### Finding the biaxial strain in the (001) plane that sets the band gap of BaCu2S2 (I4/mmm)

At what biaxial strain in the (001) plane does the band gap of BaCu2S2 (I4/mmm) reach 1.17 eV, to within 0.02 eV? We answer this with calculations using HSEsol in VASP. Before these calculations were made, each structure was relaxed using PBEsol. The settings at which a run can be made are 0, +1, +2 and +3 %, and none besides.

At 0 % the calculation gives 1.26 eV. The opening run, at an extreme setting, gave too high a value. That leaves settings on a single side. Next is +2 %, with a result of 1.06 eV. A linear estimate from the last two runs puts the target at roughly +0.9 %. The nearest setting we can use is +1 %, and there the result is 1.16 eV. That result is close enough to the target of 1.17 eV, and the search ends after three runs.